Effect of thickness of a film with (100) faces on the electron affinity of SnO2 (rutile)

The question is which thickness of a film with (100) faces brings the electron affinity of SnO2 (rutile) to 6.55 eV, within 0.02 eV. It is answered with HSE06@PBE in GPAW 26.7.0. Structure relaxation was done with PBE prior to the calculations listed here. The data set covers 4.8, 7.2, 9.7 and 12.1 Å and no other settings.

The search begins at 4.8 Å, with a result of 6.16 eV. At the end setting of the first run, the value was too low. So the search can only move one way. 9.7 Å comes next, with a result of 6.45 eV. This is closer, but not close enough. We go further, to 12.1 Å. The result is 6.54 eV. This matches the target of 6.55 eV within the tolerance. The search stops after three runs.